Which biaxial strain in the (0001) plane gives the target minimum direct gap in TaNbAg2O6 (R3)

At which biaxial strain in the (0001) plane does the minimum direct gap of TaNbAg2O6 (R3) reach 1.73 eV, to within 0.02 eV? Calculations with rev-vdW-DF2 in CP2K 2026.2 answer this. Runs are possible only at -2, -1, 0, +1 and +2 %.

First run at 0 %: the result is 1.94 eV.
The value is above the target. With only one run the direction is unclear, so +2 % is tried next, giving 2.10 eV.
The last two runs, joined by a straight line, point to about -2.6 %. The run is made at -2 %, the nearest setting, and gives 1.73 eV.
The result is within the tolerance. The search is complete after three runs.